Finding the strain along [1-100] under uniaxial stress that gives Mg7Zn (P-6m2) a chosen uniaxial stress

The task is to find the strain along [1-100] under uniaxial stress at which the uniaxial stress of Mg7Zn (P-6m2) reaches 0.3 GPa, within 0.1 GPa. We answer this with BEEF-vdW calculations in VASP 6.6.1. Calculations are available only at the following settings: -1, -0.5, +0.5 and +1 %.

The search begins with a run at -1 %, which gives -0.7 GPa. The next run uses +0.5 %. It was chosen because the value so far is too low and because more stretching needs more tensile stress. The result is 0.3 GPa. Since this is close enough to 0.3 GPa, within the tolerance, no further runs are needed. The search took two runs in total.